We want the share of S replaced by Te that brings the lattice parameter b of Cs2HgS2 (Pbam) to 10.104 Å, give or take 0.030 Å. Calculations with PBEsol, run in GPAW 26.7.0, are used to find it. Worth bearing in mind that runs are limited to 0, 25, 50, 75 and 100 %.

Starting at 100 %, the result is 10.638 Å. As the opening run used the end-most setting and the result was too high, the search can only go one way from here. 50 % gave 10.425 Å. That step helped but fell short, and the next run goes on to 25 %. Result: 10.258 Å. The last two runs, joined by a straight line, point to roughly 2 %. Running at 0 %, the nearest available, gives 10.099 Å. Inside the tolerance, so no further runs are needed. Four runs in all.